## Selection of crystals of space group P-4m2 that contain selenium by effective hole mass

Which of 9 crystals of space group P-4m2 that contain selenium has an effective hole mass of 0.21 mₑ, within 0.02 mₑ? The effective hole mass is calculated for one candidate at a time with r2SCAN in VASP 6.6.1. The table lists the minimum direct gap of each candidate as obtained in earlier calculations.

\begin{tabular}{lr}
\hline
candidate & minimum direct gap (eV) \\
\hline
Ca4Te3Se & 3.08 \\
CdPbSe2 & 1.44 \\
Cd2SeS & 1.21 \\
Zn4Te3Se & 1.61 \\
Al3CuAs2Se2 & 1.40 \\
LiInSe2 & 1.71 \\
Be4Te3Se & 2.30 \\
Cd4Te3Se & 1.02 \\
Mg4Te3Se & 2.78 \\
\hline
\end{tabular}

For crystals of space group P-4m2 that contain selenium, earlier results indicate that the effective hole mass mostly rises with the minimum direct gap: a larger minimum direct gap usually means a larger effective hole mass. This informs the selection.

1. For Be4Te3Se, the first candidate, the effective hole mass comes out as 0.32 mₑ.
2. The value is too high. LiInSe2 is calculated next, because its minimum direct gap of 1.71 eV is smaller. The result is 0.49 mₑ.
3. The result for LiInSe2 moved away from the target, against the rule of thumb, so minimum direct gap is not the only factor. To lower the result, Cd2SeS, with a smaller minimum direct gap of 1.21 eV, is calculated next: 0.30 mₑ.
4. To lower the result, Cd4Te3Se, with a smaller minimum direct gap of 1.02 eV, is calculated next: 0.22 mₑ.

This meets the target of 0.21 mₑ within the tolerance, so the crystal is the one looked for.